# Se (P3_221): choice of share of Se replaced by S for a target lattice parameter c

This entry looks for the share of Se replaced by S at which Se (P3_221) has a lattice parameter c of 4.4195 Å, within 0.0400 Å. The runs use revPBE+D3(BJ) in VASP 6.6.1. No setting other than 0, 33.3, 66.7 and 100 % is open for a run.

The search starts at 33.3 %. The result there is 4.9235 Å. Too high. A single run cannot show the direction, so 66.7 % is tried next. It gives 4.6813 Å. Not far enough yet. The next setting is 100 %, further in the same direction. It gives 4.4187 Å. The search ends here, after three runs. The result is within the tolerance.